Among 11 crystals that contain cobalt, one with a Young's modulus of 83 GPa, within 6 GPa, is to be found. Candidates are calculated one at a time with MACE-MPA-0 in MACE 0.3.16.

Values of volume per atom from earlier calculations are given for each candidate in the table below.

```
candidate	volume per atom (Å³)
Co2CuPt (Cm)	12.60
Al8CoNi7 (Pmmm)	11.96
TaNbCo4 (R-3m)	12.77
TiCo2Ag (P4/mmm)	13.29
Co3NiSiGe (Pm)	11.14
Al3CoAg2 (P3m1)	15.23
Mg6CoNi2 (P2)	17.31
Ta6Co7 (R-3m)	13.77
CoAgAu2 (Pmm2)	16.54
ThCo2As2 (P4/nmm)	16.40
Ta4CoNi3Si4 (Pm)	13.32
```

The choice was guided by earlier results for crystals that contain cobalt: where the volume per atom is larger, the Young's modulus is mostly lower. A first calculation, for Al3CoAg2, gives 100 GPa. Too high. Next comes CoAgAu2, whose volume per atom is larger (16.54 Å³). Result: 79 GPa. The target of 83 GPa is met by this crystal. The search is complete after two runs.